Which pressure gives BeS (wurtzite) a lattice parameter a of 3.33 Å, within 0.01 Å? Calculations with PBE in Quantum ESPRESSO 7.5 will tell us. Before guessing, remember that the setting can only be 0, 5, 10 and 20 GPa, because those are the runs we are able to do.

At 0 GPa, the first calculation comes out at 3.44 Å. With the value too high, and given that pressure usually shortens the lattice parameters, the next setting to try is 5 GPa. It gives 3.38 Å.

Drawing a straight line through these two points, the target falls at roughly 9.2 GPa. We go to 10 GPa, the closest setting we can use, and get 3.33 Å. Close enough to 3.33 Å, and the search ends after three runs.

Here are all the runs from above, listed in the order they were done.

```
pressure (GPa)  a (Å)
0                3.44
5                3.38
10               3.33
```